## Dependence of the density of Mn2InB2 (Cmmm) on the share of Mn replaced by V

For Mn2InB2 (Cmmm), the share of Mn replaced by V is varied until the calculated density equals 7.54 g/cm³ within 0.05 g/cm³. All runs use PBEsol in VASP 6.6.1. Calculations are available only at the settings 0, 25, 50 and 100 %.

The search begins at 25 %, where the result is 7.73 g/cm³. The value is above the target, and one result alone does not indicate the direction to go. A second run at 100 % gives 7.03 g/cm³. A linear estimate from the last two results places the target near 45 %. The closest setting that can be used is 50 %, and it yields 7.53 g/cm³. Since this value is within the tolerance of the target value, no further runs are needed.